We are looking among 10 films that contain oxygen for one with an ionisation energy of 7.805 eV, give or take 0.100 eV. Candidates are calculated one by one with HSE06 in VASP 6.6.1. Before these calculations, the structures were relaxed with a different method, PBEsol.

From earlier calculations, the candidates have the following values of band gap:

```
candidate      crystal structure                     film  band gap (eV)
AlInO3(10-10)           P6_3/mmc                    5.6 Å            3.1
YNbO4(001)                  P2/c                   13.1 Å            4.9
GeO2(0001)                P3_221                    7.6 Å            4.4
TeO2(101)               P4_12_12                   12.2 Å            3.7
AlGaO3(11-20)                R3c                    9.8 Å            3.9
GaInO3(100)                 C2/m                   12.7 Å            3.5
MgZnO2(001)                    –  11 Å, Zn at the surface            3.0
CaTiO3(001)                 Pnma                   10.7 Å            4.3
CO2(001)                P4_12_12                    5.6 Å            7.5
Ta2O5(110)                  Cmmm                   11.1 Å            3.9
```

Earlier work on films that contain oxygen gives a useful rule of thumb: larger band gap, mostly higher ionisation energy. That is what steers the next pick.

For the first candidate, MgZnO2(001), the ionisation energy is 5.500 eV. Below target, so on to YNbO4(001), where the band gap is larger (4.9 eV). It gives 8.264 eV. From the last two runs, a linear estimate suggests a band gap near 4.6 eV. GeO2(0001) is closest among the rest at 4.4 eV, and it comes out at 9.544 eV. Against the rule of thumb, GeO2(0001) ends up further from the target. Band gap is only part of the picture, so the search goes on. Since the value is too high, we try AlInO3(10-10), which has a smaller band gap of 3.1 eV. Result: 7.086 eV. A linear estimate from the last two points lands at about 3.5 eV for band gap. The closest remaining candidate is GaInO3(100) (3.5 eV), which gives 7.801 eV. So this is the one, and the search ends here.